A target maximum zone-centre phonon frequency without LO shift among crystals of two elements

This search goes through 11 crystals of two elements to find a maximum zone-centre phonon frequency without LO shift of 932.4 cm⁻¹, within 30.0 cm⁻¹. One candidate is calculated at a time, using MACE-MPA-0+D3(BJ) in MACE.

For each candidate, the mean atomic mass is already available:

```
candidate	structure	mean atomic mass (u)
InP	zinc blende	73
SnO2	rutile	50
InF3	ReO3 type	43
GaP	zinc blende	50
BSb	zinc blende	66
MoS2	R3m	53
BeCl2	Ibam	27
BN	zinc blende	12
Pd3Sn	Cu3Au type	109
Bi2Se3	R-3m	131
GeO2	rutile	35
```

The search relies on a trend seen in earlier results for crystals of two elements. Those with a higher mean atomic mass mostly have a lower maximum zone-centre phonon frequency without LO shift.

MoS2 is calculated first. The result is 488.3 cm⁻¹.

The result is below the target. A crystal with a lower mean atomic mass is next, BN at 12 u, and it gives 980.8 cm⁻¹.

By a linear estimate from the last two results, the target lies near a mean atomic mass of 16 u. The closest candidate left is BeCl2 (27 u). It gives 665.9 cm⁻¹.

Given the rule of the search and the results of three runs, the wanted mean atomic mass should be between 12 u and 27 u. No candidate that has not yet been tried has a value in that span, so the search ends without a match. The best result was 980.8 cm⁻¹, for BN.